# Which of the crystals that contain zinc has the wanted band gap

Problem: which of 12 crystals that contain zinc has a band gap of 4.22 eV, within 0.20 eV? The band gap is calculated with PBE in CP2K, one candidate at a time. For each candidate, earlier calculations provide the formation energy:

```
candidate     structure  formation energy (eV/atom)
ZnPb2Se3           Immm                     −0.4696
Zn4Te2SeS        P4/mmm                     −0.2378
Ba5Sr3Zn4S12         Pm                     −1.7102
Zn2GeO3            P3m1                     −1.1322
MgZr2ZnO6            R3                     −2.8161
Mg3Zn4CdS8           Pm                     −0.9979
MgTaZnRe          F-43m                      0.1893
ZnCdSe2           P-4m2                     −0.6673
Zn2BrN             Pnma                     −0.4122
MgHf2ZnO6            R3                     −2.9516
ZnCdSnO4         Pmc2_1                     −1.2829
ZnAlRe2Mo2           Cm                     −0.0307
```

To choose the next candidate, use the trend seen earlier for crystals that contain zinc: those with a higher formation energy mostly have a smaller band gap.

The first candidate is ZnCdSnO4, with a band gap of 0.42 eV.

That is too low, so a crystal with a lower formation energy comes next: MgHf2ZnO6, with a formation energy of −2.9516 eV/atom. It gives 4.07 eV.

This is the crystal that was looked for, so the search ends here.